The question is which pressure brings the lattice parameter b of MoB (Cmcm) to 8.424 Å, with a tolerance of 0.004 Å. It is answered with r2SCAN calculations in VASP. The available settings are limited to 0, 2.5, 5 and 10 GPa.

The initial run is at 0 GPa. It gives 8.506 Å. The last result is too high. Given that pressure usually shortens the lattice parameters, the search moves to 2.5 GPa. This setting yields 8.484 Å.

A linear estimate based on the last two runs gives roughly 9.3 GPa. The next run uses 10 GPa, nearest to that, and yields 8.425 Å. This run is within the tolerance. No further settings are tried.